Task: find the biaxial strain in the (0001) plane at which the Poisson's ratio of GaBP2 (R3m) reaches 0.196, within 0.002. Each trial is a PBE+D3(BJ) calculation in Quantum ESPRESSO. Runs can only be set up at the following settings: 0, +1, +2 and +3 %.

Starting at 0 %, the result is 0.201.

Since the starting setting was an extreme one and its result came out too high, the search can only move in one direction. Trying +2 % gives 0.181.

The runs at 0 % and +2 % bracket the target. Between them, at +1 %, the result is 0.192.

In the end, neither 0 % nor +1 % gives a result within the tolerance, although 0.196 lies between their results and the two settings are neighbours. The closer one is +1 %, at 0.192. A straight line through both results hits the target near +0.6 %.